Which of these 13 crystals that contain ruthenium reaches a density of states near the Fermi level of 1.08 states/eV per atom within 0.03 states/eV per atom? Running them in turn with PBEsol in VASP.

Below is the mean nearest-neighbour distance for every candidate, taken from earlier calculations.

| candidate | structure | mean nearest-neighbour distance (Å) |
|---|---|---|
| NbRuCN | P3m1 | 2.0780 |
| PdPt2RuSi2Ge2 | Pm | 2.4270 |
| Fe2Ni3Ru | P4/mmm | 2.4905 |
| Co2RhRu | P4/mmm | 2.5425 |
| RuWN | P4/nmm | 2.2975 |
| BaRu2Sb2S | P4/mmm | 2.6057 |
| AlAgPtRu2 | I4mm | 2.6118 |
| RuTeS | Cm | 2.4023 |
| CoRu | P4/nmm | 2.4905 |
| GaFe2Ru | Heusler | 2.5234 |
| Al2Ru | P-3m1 | 2.5391 |
| TaNb2Ru3 | P4/mmm | 2.6980 |
| PtRu2 | P-3m1 | 2.6365 |

We pick using a trend seen before in crystals that contain ruthenium. Those with a larger mean nearest-neighbour distance mostly have a higher density of states near the Fermi level. The trend is not assumed beyond crystals that contain ruthenium.

Started with BaRu2Sb2S. Got 0.87 states/eV per atom.

Under target, so larger mean nearest-neighbour distance next. Candidate PtRu2, mean nearest-neighbour distance 2.6365 Å. Result: 1.09 states/eV per atom.

This is the crystal we were looking for. The search ends.